### A target estimated Vickers hardness among crystals of space group I-4m2

One candidate at a time, the estimated Vickers hardness of 10 crystals of space group I-4m2 is calculated with PBEsol in VASP until one comes to 33 GPa within 1 GPa. The table sets out the volume per atom of every candidate, as known from earlier calculations.

| candidate | volume per atom (Å³) |
|---|---|
| In2BP3 | 20.06 |
| In5SbAs4 | 29.48 |
| Ga3As2P | 21.80 |
| Al8Sb4AsP3 | 24.91 |
| AlIn4P5 | 24.31 |
| AlIn2SbP2 | 26.21 |
| AlIn2As3 | 26.31 |
| GaB2P3 | 14.07 |
| B3AsN2 | 8.12 |
| GaIn2N3 | 14.03 |

Earlier results suggest that, within crystals of space group I-4m2, the estimated Vickers hardness is mostly lower where the volume per atom is larger. This informs the next choice. A first calculation, for Al8Sb4AsP3, gives 5 GPa. That is too low. The next candidate has a smaller volume per atom: B3AsN2 (8.12 Å³), which gives 33 GPa. That matches the target of 33 GPa within the tolerance, so this is the crystal looked for, found after two runs.